### Identification among single layers of a crystal with a given ionisation energy

The aim is to identify, among 10 single layers, one whose ionisation energy equals 8.40 eV within 0.10 eV. Each candidate is calculated separately in VASP 6.6.1 using HSE06. Relaxation of the crystal structures had been carried out beforehand with PBE.

Earlier calculations provide the band gap for every candidate, as given in the following table.

```
candidate     band gap (eV)
GdYBr6                5.385
Hf2SeS3               1.702
Sr3CaCd4Br16          4.449
GaGeBiSe4             1.057
CdCl2                 5.334
CdBr2                 4.460
CdI2                  3.482
GaCl3                 5.337
GePbO2                3.250
Ga2In2TeS3            1.951
```

For single layers, previous results show a tendency for the ionisation energy to be higher where the band gap is larger. This is used to guide the search. The search begins with GePbO2, for which the calculated ionisation energy is 5.16 eV. Too low. The search turns to GdYBr6, whose band gap of 5.385 eV is larger, and finds 8.45 eV. With this result inside the tolerance, the crystal sought has been found after two runs.